Using PBE in VASP, we calculate the density of 10 crystals of three elements one by one until a value of 5.02 g/cm³, within 0.20 g/cm³, is found.

As a guide, the known values of the mean atomic mass are listed below for each candidate.

| candidate | mean atomic mass (u) |
|---|---|
| Al3BiO (P4/mmm) | 61.19 |
| RbGeBr2 (P-6m2) | 79.48 |
| HfTaN3 (R3c) | 80.29 |
| Si2Bi2S (P-6m2) | 101.24 |
| In2PtSe5 (P3m1) | 102.45 |
| BaMg2Sb2 (P-3m1) | 85.89 |
| MgCd2S3 (P3m1) | 57.55 |
| ZrHfSe3 (P3m1) | 101.33 |
| GaWTe3 (P4/mmm) | 127.27 |
| Ba2TaS4 (P6/mmm) | 83.41 |

For crystals of three elements, earlier results indicate that the density is mostly higher when the mean atomic mass is higher. The search makes use of this. A first calculation for Ba2TaS4 yields 3.33 g/cm³. With the result below the target, we continue with Si2Bi2S, whose mean atomic mass is higher at 101.24 u. It gives 5.04 g/cm³. This value agrees with the target of 5.02 g/cm³ within the tolerance, so this crystal is the one looked for.